Goal: an electron affinity of 1.513 eV, with a tolerance of 0.200 eV. Candidates: 11 sheets that contain oxygen. Method: PBE0@PBE in GPAW 26.7.0, one crystal per run. The crystal structures were relaxed beforehand with PBE+D3(BJ). Candidates and their band gap, from earlier calculations:

```
candidate,form,band gap (eV)
ZrMo2O8,2 layers,5.7
Mg2H2O3,single layer,4.9
SnO,single layer,4.1
PtO2,4 layers,3.6
YIO,single layer,5.3
AlOF,3 layers,8.1
CdBiClO2,2 layers,4.8
Na2SnH6O6,2 layers,6.2
CdMoTeO6,single layer,5.5
IO3,single layer,4.1
LiIO4,3 layers,4.8
```

In earlier results on sheets that contain oxygen, band gaps and electron affinities mostly move in opposite directions: a larger band gap, a smaller electron affinity. That guides the choice.

Starting with LiIO4 gives 5.600 eV.

Above target, so Na2SnH6O6 is chosen for its larger band gap of 6.2 eV. It yields 1.410 eV.

Done in two runs: this crystal is the one that was looked for.